## Finding the pressure that gave VFeC (P3m1) a set density

Aim of this series: the pressure giving VFeC (P3m1) a density of 6.60 g/cm³ within 0.01 g/cm³, found from runs with SevenNet-0 in SevenNet. Runs were possible only at 0, 2, 4 and 8 GPa.

Run 1 was made at 0 GPa and gave 6.36 g/cm³. So far the result was too low. It is known that pressure raises the density. On that basis 2 GPa was chosen next. It gave 6.42 g/cm³. A straight line through the last two runs reached the target at about 8.0 GPa. The nearest available setting was 8 GPa, which gave 6.60 g/cm³. The search ended here, since the result was inside the tolerance. Total: three runs.

The full list of runs, in order of execution, is given below.

```
pressure (GPa)  density (g/cm³)
0                          6.36
2                          6.42
8                          6.60
```